The volume per atom of BPO4 (I-4) should come to 10.383 Å³, within 0.050 Å³. The question is which biaxial strain in the (100) plane achieves this. Runs with PBEsol in Quantum ESPRESSO are used to find out. Only -1.5, 0, +1.5 and +3 % can be used. Other settings are not available for runs.

First run: at 0 %, the value is 10.654 Å³.

The value so far is too high. It is known that stretching a crystal usually gives it more volume. The next setting is therefore −1.5 %. It gives 10.349 Å³.

The target is met. The search ends here, after two runs.